Finding the share of Al replaced by Cd that gives Al2AsP (Cm) a chosen maximum gap near the Fermi level

For Al2AsP (Cm), we search for the share of Al replaced by Cd that brings the maximum gap near the Fermi level to 1.68 eV, allowing a deviation of 0.04 eV. All runs use mBJ in VASP 6.6.1. The crystal structures used here had been relaxed beforehand with r2SCAN. Only the following settings are available for runs: 0, 5.56, 8.33 and 16.67 %.

The run at 16.67 % comes first and gives 1.47 eV. An initial calculation at the limit of the range gave a value below the target. Only settings in one direction are therefore left, and 8.33 % follows with 1.67 eV. Since this is within the tolerance, the search is finished after two runs.